Which of 8 crystals with the cubic Laves structure that contain aluminium has a bulk modulus of 46.74 GPa, within 2.00 GPa? The bulk modulus is calculated with PET-OMat-S in UPET, one candidate at a time.

Earlier calculations give the mean nearest-neighbour distance of each candidate:

<table>
<tr><th>candidate</th><th>mean nearest-neighbour distance (Å)</th></tr>
<tr><td>ZrAl2</td><td>2.813</td></tr>
<tr><td>SrAl2</td><td>3.097</td></tr>
<tr><td>HfAl2</td><td>2.791</td></tr>
<tr><td>ScAl2</td><td>2.837</td></tr>
<tr><td>LaAl2</td><td>3.048</td></tr>
<tr><td>LuAl2</td><td>2.899</td></tr>
<tr><td>BaAl2</td><td>3.193</td></tr>
<tr><td>YAl2</td><td>2.945</td></tr>
</table>

For crystals with the cubic Laves structure that contain aluminium, earlier results link a larger mean nearest-neighbour distance to a lower bulk modulus in most cases. The choice of the next candidate follows this trend.

For the first candidate, BaAl2, the bulk modulus comes out as 43.13 GPa. Too low, so the search moves to a smaller mean nearest-neighbour distance. The choice is SrAl2, with 3.097 Å, which gives 47.71 GPa. The result lies within the tolerance, so this crystal is the one sought. The search took two runs.